### A search over crystals of space group Cmme for a chosen formation energy

In this exercise we look among 8 crystals of space group Cmme for one with a formation energy of -1.70 eV/atom, within 0.07 eV/atom. The formation energy is calculated for one candidate at a time with PBEsol in VASP 6.6.1. For every candidate the mean nearest-neighbour distance is known from earlier calculations, and the table below summarises these values.

```
candidate,mean nearest-neighbour distance (Å)
TiMo,2.6492
CaAgO2,2.1896
KMnFeAs2,2.5398
WMoSi4,2.5895
MgCuO2,2.0077
MnFe2,2.3886
CoCu3,2.4149
Cd3BiP,2.6961
```

The choice of candidates is guided by earlier results for crystals of space group Cmme, in which a larger mean nearest-neighbour distance mostly comes with a higher formation energy.

Our first choice is CoCu3. Its formation energy is 0.08 eV/atom. Since we are above the target, the next candidate should have a smaller mean nearest-neighbour distance. We choose MgCuO2, whose mean nearest-neighbour distance is 2.0077 Å, and get -1.71 eV/atom. That makes this crystal the one sought, and no further candidates need to be checked.